This memo sets out a search for the biaxial strain in the (001) plane giving NbCo6W (P4/mmm) a mean nearest-neighbour distance of 2.5203 Å within 0.0006 Å, using r2SCAN calculations in VASP. The settings that can be calculated are 0, +1.2, +2.4 and +3.6 %. Values in between cannot be run.

The first run, at 0 %, gives 2.5096 Å. The value so far is too low. Since stretching a crystal usually moves its atoms apart, the next setting is +1.2 %, on the side this indicates. It gives 2.5182 Å.

The step helped but did not go far enough. The next run, at +3.6 %, gives 2.5217 Å. Drawing a straight line through the two most recent results puts the target near +2.6 %. At +2.4 %, the closest available setting, the result is 2.5200 Å. This meets the target of 2.5203 Å within tolerance. The search is complete after four runs.